Finding a wanted minimum direct gap among crystals that contain nitrogen

In this section I look among 13 crystals that contain nitrogen for one whose minimum direct gap is 0.962 eV, to within 0.080 eV. Each candidate was calculated in turn with AM05, using SIESTA.

The candidates and their known mean atomic masses are as follows.

```
candidate	structure	mean atomic mass (u)
Rb2PNO6	Pm	31.2
Cu3N	ReO3 type	51.2
Mg4AsNCl2	I-4m2	32.1
TaNO	P2_1/c	70.3
ScGaN2	R-3m	35.7
Sc2AlGaN4	I-4	30.3
Sc2AlInN4	Cm	36.0
Ga2BN3	R3	32.0
Ba8Bi4NF	C2/m	140.5
YScAlN3	P3m1	33.8
GaAlN2	P-4m2	31.2
ScGaIn4N6	P3	54.8
YAlN2	P3m1	36.0
```

Among crystals that contain nitrogen, a higher mean atomic mass has mostly gone together with a smaller minimum direct gap in earlier results, and I let this guide my choice. For Sc2AlInN4, the first candidate, I obtain 1.552 eV. As the value is too high, I went on to ScGaIn4N6, whose mean atomic mass of 54.8 u is higher. The calculation gives 0.959 eV. That matches the target of 0.962 eV, and the search among the crystals is complete.